Screening crystals that contain zirconium for a chosen bulk modulus

Target: a bulk modulus of 243.59 GPa, with a tolerance of 8.00 GPa, from a pool of 13 crystals that contain zirconium. We calculate candidates one by one with PET-MAD-S 1.6 in UPET 0.3.1. For each candidate, the formation energy is already known from earlier calculations, as listed here.

| candidate | structure | formation energy (eV/atom) |
|---|---|---|
| ZrTi2VSi8 | Amm2 | -0.4903 |
| Zr2As3S12N | Pm | -0.4647 |
| ZrHf5CN5 | Cm | -1.8283 |
| ZrNb3N4 | C2/m | -1.3628 |
| Zr2Hf2CuAu | C2/m | -0.2868 |
| Zr2HfNb2N5 | R3m | -1.6369 |
| Zr2HfNb2N5 | Cm | -1.6509 |
| Zr5Al2C3 | R-3m | -0.8416 |
| ZrPtS4 | Imma | -1.0499 |
| ZrTi2N3 | Immm | -1.9334 |
| Zr3TaC4 | Pm-3m | -0.9693 |
| ZrTaSi2 | Pmc2_1 | -0.7175 |
| ZrHfGe2S8 | P422 | -0.9432 |

Earlier results for crystals that contain zirconium show that those with a higher formation energy mostly have a lower bulk modulus. We use this to choose the next candidate.

We start with ZrHf5CN5: 222.53 GPa. Too low, which points to a lower formation energy. ZrTi2N3, at -1.9334 eV/atom, gives 239.51 GPa. That matches the target 243.59 GPa within the tolerance, so this is the crystal we wanted.